Log: mean nearest-neighbour distance of CoNiSiGe (P2_1/m) as a function of biaxial strain in the (010) plane

I am searching for the biaxial strain in the (010) plane that brings the mean nearest-neighbour distance of CoNiSiGe (P2_1/m) to 2.3170 Å, within 0.0004 Å. Each run is a revPBE calculation in SIESTA 5.4.2. For this, I am restricted to runs at -2, -1, 0, +1 and +2 %.

Starting at 0 %, I get 2.3196 Å. The current value is too high, and stretching a crystal usually moves its atoms apart. That points me to -1 %, which came out at 2.3171 Å. That matches 2.3170 Å within tolerance. Done.